**Adjusting the biaxial strain in the (110) plane to reach a set volume per atom in SrF2 (fluorite)**

Using LDA in GPAW 26.7.0, we determined the biaxial strain in the (110) plane required for the volume per atom of SrF2 (fluorite) to equal 14.863 Å³ within 0.030 Å³. Runs are available at -2, -1, 0, +1 and +2 % and at no other settings.

At 0 %, the initial run gave a value of 15.194 Å³. The current result was too high, and given that stretching a crystal usually gives it more volume, the appropriate next setting was -2 %. This run returned 14.862 Å³. With this value inside the tolerance, the search was concluded. Interpolating between the runs, exactly 14.863 Å³ would be reached at about -1.99 %.